**Setting the mean nearest-neighbour distance of Cd2SeS (P3m1) by varying the pressure**

Our question concerns Cd2SeS (P3m1): which pressure yields a mean nearest-neighbour distance of 2.5668 Å within 0.0010 Å? We proceed by running r2SCAN calculations in VASP. Since calculations could be done at 0, 0.5, 1, 1.5 and 2 GPa only, the question must be answered among these values.

At 0 GPa, the starting point, the result is 2.5767 Å. 0.5 GPa is the next choice: the value is too high, and pressure usually brings the atoms closer together. It yields 2.5694 Å. Still short of the target, we push on to 1 GPa, where the result is 2.5622 Å. No available setting meets the tolerance. The neighbouring settings 0.5 GPa and 1 GPa bracket 2.5668 Å, yet both miss it. 0.5 GPa comes closest, with 2.5694 Å, and linear interpolation puts the target at roughly 0.68 GPa.